This search looked for a crystal among 8 sheets that contain tellurium with a minimum direct gap of 1.25 eV, within 0.02 eV. The minimum direct gap was computed one candidate at a time, with vdW-DF-cx in SIESTA 5.4.2.

The table below lists the mean nearest-neighbour distance of each candidate, taken from earlier calculations.

| candidate | form | mean nearest-neighbour distance (Å) |
|---|---|---|
| MoTe2 | single layer | 2.744 |
| InTe | 3 layers | 2.833 |
| GeSb2Te2Se2 | single layer | 2.884 |
| GeSnSb4Te8 | single layer | 3.027 |
| In4TeSeS2 | single layer | 2.611 |
| GeBi2Te4 | 2 layers | 3.048 |
| InSbTe2Se | single layer | 2.924 |
| GeSb2Te3Se | single layer | 2.944 |

Since earlier results for sheets that contain tellurium mostly paired a larger mean nearest-neighbour distance with a smaller minimum direct gap, this was used to decide which candidate to try.

First, GeBi2Te4 was calculated, giving a minimum direct gap of 0.68 eV. Because the result was too low, the search turned to a smaller mean nearest-neighbour distance. MoTe2, with a mean nearest-neighbour distance of 2.744 Å, gave 1.11 eV. A linear estimate based on the last two results gave a mean nearest-neighbour distance of about 2.645 Å. The closest remaining candidate, In4TeSeS2 at 2.611 Å, gave 1.46 eV. After three runs, the search ended without a match. Based on the results so far and the rule that guided the search, the wanted crystal should have had a mean nearest-neighbour distance between 2.611 Å and 2.744 Å, but none of the untried candidates fell in that range. The closest result was that of MoTe2, at 1.11 eV.